Among 12 crystals that contain aluminium, we seek one whose minimum direct gap is 1.26 eV within 0.10 eV, calculating candidates one by one with r2SCAN+D3(BJ) in VASP 6.6.1. Structural relaxation had been carried out in advance with PBE. Each candidate's mean atomic mass is known from the outset and appears in the table that follows.

| candidate | structure | mean atomic mass (u) |
|---|---|---|
| AlBSbAs | R3m | 58.62 |
| Al4GaP5 | I-4 | 33.25 |
| AlGa3O6 | R3 | 33.21 |
| AlCuO2 | R-3m | 30.63 |
| AlGa3InSb5 | Imm2 | 95.98 |
| AlGa4Sb5 | R3m | 91.47 |
| AlIn2AsP2 | P3m1 | 65.58 |
| AlInSbAs | Pmm2 | 84.62 |
| ZnAl6SnN8 | Pm | 28.63 |
| Al2B3Sb5 | I-4m2 | 69.52 |
| AlInSe3 | R3c | 75.74 |
| Al3InSb2P2 | Pm | 62.65 |

Earlier results for crystals that contain aluminium show that those with a higher mean atomic mass mostly have a smaller minimum direct gap, and this guides the choice of candidate. For Al2B3Sb5, the first crystal calculated, the minimum direct gap is 0.24 eV. The value lies below the target, and AlBSbAs, whose mean atomic mass of 58.62 u is lower, is tried next. The result is 1.32 eV. As the value lies within the tolerance of the target, this crystal is the one sought, found after two runs.